We seek, among 14 crystals that contain manganese, a crystal whose net spin moment per atom is 2.6 μB to within 0.1 μB. Each candidate is calculated in turn using LAK in VASP 6.6.1. Before the calculations, each structure was relaxed using r2SCAN.

For each candidate, the density of states near the Fermi level from earlier calculations is:

```
candidate   structure  DOS within 0.2 eV of the Fermi level (states/eV per atom)
Mn3Ge        P6_3/mmc                                                        0.7
MnRhAs          P-62m                                                        0.6
Mn4Al5Ni       P4/mmm                                                        0.5
VMnO3             R3c                                                        0.6
SrMnAgAs2       I-4m2                                                        0.3
MnFeBi2O6         R-3                                                        0.3
Mn4AsC2Cl       P-6m2                                                        0.5
SrMnCuAs2       I-4m2                                                        0.2
Mn4AlInB4        Cmmm                                                        0.4
Mn4In5Ni       P4/mmm                                                        0.6
MnPdO2           R-3m                                                        0.4
Sr2MnMoO6       Fm-3m                                                        0.3
Mn2Sb          P4/nmm                                                        0.6
Mn3Ge      Cu3Au type                                                        0.8
```

Among crystals that contain manganese, a higher density of states near the Fermi level mostly goes with a larger net spin moment per atom, according to earlier results. The search uses this rule. A first calculation, for SrMnAgAs2, yields a net spin moment per atom of 0.8 μB. The result falls short of the target. We therefore choose Mn3Ge (P6_3/mmc), whose density of states near the Fermi level is higher (0.7 states/eV per atom), and obtain 2.7 μB. The result meets the target of 2.6 μB, so this is the crystal that was looked for.